The formation energy of crystals of space group Cmmm and the search for a target value

The question in this part is which of 12 crystals of space group Cmmm has a formation energy of -2.6077 eV/atom, within 0.1000 eV/atom, where the formation energy is calculated for one candidate at a time with r2SCAN in VASP 6.6.1.

From earlier calculations, the mean nearest-neighbour distance is available for every candidate, as shown in the following table.

```
candidate    mean nearest-neighbour distance (Å)
Al4Sb3As                                   2.883
Zr3HfC4                                    2.340
ZrHfTi2N4                                  2.196
Pd2PbO3                                    2.136
Hf3TiO8                                    2.133
TaWMo4                                     2.725
BaCr3O4                                    2.100
Ta2NiO6                                    1.952
Al6Co2RhRu3                                2.522
ZrHf2Pb3O9                                 2.188
CdPt3O6                                    2.036
Na2YTe2F                                   2.720
```

Previous results for crystals of space group Cmmm reveal a tendency for a larger mean nearest-neighbour distance to accompany a higher formation energy, and the candidates were chosen with this in mind.

1. The first candidate is Pd2PbO3, whose formation energy comes out as -0.5980 eV/atom.
2. As this is too high, a crystal with a smaller mean nearest-neighbour distance was needed, so Ta2NiO6 (mean nearest-neighbour distance of 1.952 Å) came next and gave -2.6698 eV/atom.

This value is sufficiently close to the target, so this crystal is the one the search was aiming for.